The question for this part of the work was which of 10 crystals of space group Pmm2 reaches a minimum direct gap of 4.26 eV, within 0.10 eV. We answered it with G0W0@PBE calculations in VASP, one candidate after another. The structures used here were relaxed beforehand with PBEsol. Below, each candidate appears with its mean atomic mass, which was available from the outset.

| candidate | mean atomic mass (u) |
|---|---|
| HfTi2GeO8 | 39.57 |
| AlGaIn2As4 | 78.25 |
| Al4Bi2SbP | 84.83 |
| GaInAsP | 72.61 |
| Si3PbC4 | 42.44 |
| Al5InAs6 | 58.27 |
| Ga4SbAs2P | 72.68 |
| Al2GaBN4 | 23.82 |
| MgHgTeSe | 107.87 |
| Al2GaBSb4 | 77.69 |

For crystals of space group Pmm2, previous results indicate that the minimum direct gap tends to be smaller where the mean atomic mass is higher, and the choice of the next candidate followed this trend. For Al4Bi2SbP, the first candidate, the minimum direct gap turned out to be 0.75 eV. As that fell short of the target, Al2GaBN4 followed, a crystal with a lower mean atomic mass (23.82 u), and it gave 4.33 eV. That matches the target of 4.26 eV, and the search was complete.